### A hunt through crystals that contain arsenic for a given elastic constant C44

Candidate by candidate, PBEsol calculations in Quantum ESPRESSO test 12 crystals that contain arsenic for an elastic constant C44 within 3.00 GPa of 108.56 GPa.

The following table collects the formation energy of each candidate, as known from earlier calculations.

```
candidate	structure	formation energy (eV/atom)
Sr3AsBr3	Pm-3m	-1.94
NaSrAs	half-Heusler	-0.84
Li3As	P6_3/mmc	-0.72
MnPtAs	half-Heusler	-0.21
BaLiAs	P-6m2	-0.96
Al4As3P	P-4m2	-0.47
TiIrAs	half-Heusler	-0.82
ScAlAs2	P3m1	-0.57
BAs	wurtzite	-0.01
Al4SbAs2P	R3m	-0.35
Al2InAs2P	I-4m2	-0.38
AlGa3Sb2As2	P-4m2	-0.19
```

The search draws on a trend in earlier results for crystals that contain arsenic. Those with a higher formation energy mostly show a higher elastic constant C44.

1. The first candidate is ScAlAs2, and its elastic constant C44 comes out at 6.78 GPa.
2. To raise the value, we try BAs, with a formation energy of −0.01 eV/atom, which is higher. It returns 107.00 GPa.

That matches the target of 108.56 GPa, and the search ends after two runs.